Using PBEsol in Elk, we look for the biaxial strain in the (0001) plane that brings the Fermi velocity of YTe (WC type) to 2.63 ×10⁵ m/s, within 0.01 ×10⁵ m/s. The calculations start from crystal structures that PBE has already relaxed. We restrict the search to 0, +0.75, +1.5 and +2.25 %, since these are the only settings at which a run is possible.

Our first setting is +2.25 %. It gives 2.61 ×10⁵ m/s. Our first choice is the setting at one end of the range, and the result is too low. Only one side is left to search. We continue with +0.75 %, which gives 2.66 ×10⁵ m/s. A linear estimate from the last two runs points to about +1.65 %. We run at +1.5 %, the closest setting we have, and get 2.63 ×10⁵ m/s. This result meets the target within the tolerance, and the search ends.